The question was which of these 10 crystals of 5 elements reaches a longitudinal speed of sound of 4.34 km/s, give or take 0.20 km/s. I worked through them one by one with MACE-MPA-0 in MACE 0.3.16.

Here are the candidates with their mean atomic mass, which I had beforehand:

| candidate | structure | mean atomic mass (u) |
|---|---|---|
| ZrHfSiSnO8 | Pmmm | 45 |
| Mg4ZnHg3Te6Se2 | Cm | 105 |
| ZrHfTiNbO8 | Pm | 45 |
| ZrHfTiSiO8 | Imm2 | 39 |
| Al2GaIn2As2P3 | Pm | 60 |
| ScInSiSnO7 | P1 | 38 |
| Al2In4B2SbAs7 | Amm2 | 74 |
| Zn4Cd2Te2SeS3 | Cm | 76 |
| Cu2HgSiTe3Se | Cm | 102 |
| Cs2Y2Hg2Se5S | Amm2 | 106 |

Among crystals of 5 elements, a higher mean atomic mass has mostly gone with a lower longitudinal speed of sound in earlier results. I let that steer which candidate to try. The first candidate was Zn4Cd2Te2SeS3. Its longitudinal speed of sound is 3.79 km/s. As the last result was too low, the search moved to a lower mean atomic mass and took Al2GaIn2As2P3 (60 u), giving 5.34 km/s. A linear estimate from the two latest results gives a mean atomic mass near 70 u. I picked Al2In4B2SbAs7, whose mean atomic mass of 74 u is closest, and found 4.25 km/s. That makes this the crystal I was after, matching 4.34 km/s closely enough.